# BaS (zinc blende): solving for the volume per atom that yields a given pressure

The question here is at which volume per atom the pressure of BaS (zinc blende) reaches 0.5 GPa, within 0.1 GPa. We answer it with PBEsol calculations in VASP. Calculations are possible at 40.9, 41.728, 42.57, 42.662, 43.404, 43.469 and 43.592 Å³, and at no other settings.

Running at 43.404 Å³ first, we obtain −0.6 GPa. Running 42.57 Å³ next gives −0.1 GPa. This setting was chosen because the value was too low and a smaller volume means a higher pressure. Going by a straight line through the two latest results, the target should be at roughly 41.569 Å³. So we take 41.728 Å³, the nearest available, and obtain 0.5 GPa. This meets the target within the tolerance. The search took three runs in total.